For AgOsS3 (R3c), we search for the biaxial strain in the (0001) plane that brings the volume per atom to 17.994 Å³, accepting any result within 0.010 Å³. All runs use PBE in GPAW. Runs are available at -2, -1, 0, +1 and +2 % and at no other settings.

The search opens with a run at +2 %, which gives 18.219 Å³. The value obtained so far is too high. Since stretching a crystal usually gives it more volume, the next run uses 0 %, which gives 18.149 Å³. The last step went the right way but not far enough, so the next run is at −1 %, further on. It gives 18.084 Å³. A straight line through the last two runs reaches the target at about −2.4 %. The nearest available setting is −2 %, which gives 17.996 Å³. With this result inside the tolerance, we stop after four runs.